Our question: which of 12 crystals of space group Immm that contain silicon has a mean nearest-neighbour distance of 2.69 Å, within 0.03 Å? We calculate the mean nearest-neighbour distance for one candidate at a time, with PBE in the unnamed plane-wave code. Below is the known mean atomic mass of each candidate.

```json
[
  {"candidate": "Ta3WSi8", "mean atomic mass (u)": 79},
  {"candidate": "SiGeSn2O8", "mean atomic mass (u)": 39},
  {"candidate": "WMo3Si8", "mean atomic mass (u)": 58},
  {"candidate": "SnSiO4", "mean atomic mass (u)": 35},
  {"candidate": "Co2NiSi6", "mean atomic mass (u)": 38},
  {"candidate": "Co2RuSi6", "mean atomic mass (u)": 43},
  {"candidate": "NiRu2Si6", "mean atomic mass (u)": 48},
  {"candidate": "Ni4PtSi10", "mean atomic mass (u)": 47},
  {"candidate": "Ni2RuSi6", "mean atomic mass (u)": 43},
  {"candidate": "Nb3WSi8", "mean atomic mass (u)": 57},
  {"candidate": "V3WSi8", "mean atomic mass (u)": 47},
  {"candidate": "Ba3Al2Si2", "mean atomic mass (u)": 75}
]
```

In earlier results for crystals of space group Immm that contain silicon, mean atomic mass and mean nearest-neighbour distance mostly rise together. So we pick candidates by their mean atomic mass.

We begin with Ni4PtSi10. Its calculated mean nearest-neighbour distance is 2.37 Å. To bring the value up, the next candidate has a higher mean atomic mass: Nb3WSi8 (57 u). The result is 2.67 Å. We have found the crystal we were looking for. The search is over.